Screening crystals that contain yttrium for a target formation energy

This section reports on a search among 13 crystals that contain yttrium for one with a formation energy of −0.695 eV/atom, with a tolerance of 0.070 eV/atom. Each candidate is calculated in turn with PET-OMAD-S in UPET 0.3.1.

Each candidate's mean atomic mass, known beforehand, is given in the following table.

```
candidate	structure	mean atomic mass (u)
Y2GaN3	Cm	48
YHf2Nb	Pmm2	135
LuYBiAs	R3m	137
YScAl2In2N6	C2	42
YSc2Ga3N6	C2/m	39
Y2Sc4AlGaN8	Fmmm	35
NaCaYCu2S4	P-42m	45
Y2Sc4AlGaN8	Cmmm	35
Y4CuIr3	Im-3m	124
LaYS3	P3m1	65
YSc	WC type	67
Y3ScCu4	Im-3m	71
YAlGe	Cmcm	63
```

Within crystals that contain yttrium, earlier results suggest that the formation energy is mostly higher where the mean atomic mass is higher. The candidates are chosen with this in mind.

The first candidate is YScAl2In2N6, whose formation energy comes out as −0.916 eV/atom. Because the result is too low, a candidate with a higher mean atomic mass followed, namely Y2GaN3 with 48 u. The calculated value is −1.192 eV/atom. For Y2GaN3, the rule of thumb did not hold: the result moved away from the target. Evidently more than the mean atomic mass is involved, and the search proceeds. Since the value falls short of the target, the next candidate was chosen with a higher mean atomic mass. This is Y3ScCu4, at 71 u, and the result was −0.220 eV/atom. From a linear estimate through the last two points, a mean atomic mass of about 60 u is expected to meet the target. YAlGe, with 63 u, lies closest, and it gave −0.719 eV/atom. This crystal meets the requirement, and the search is accordingly closed.